### Choosing the strain along [0001] under uniaxial stress for a target band gap in Al2GaIn3N6 (P3m1)

Our goal here: a band gap of 1.288 eV for Al2GaIn3N6 (P3m1), within 0.008 eV, by choosing the right strain along [0001] under uniaxial stress. All runs are done with HSE06@PBE in GPAW. The geometries come from an earlier relaxation with PBEsol. You can pick from -3, -2, -1 and 0 %, and no other settings are possible for the runs.

The first setting is 0 %, which gives 1.226 eV. The first run used the setting at one end of the range, and its result was too low. That leaves only the settings on one side, so the next run uses -1 %, which gives 1.285 eV. This value is close enough to the target, and we stop after two runs.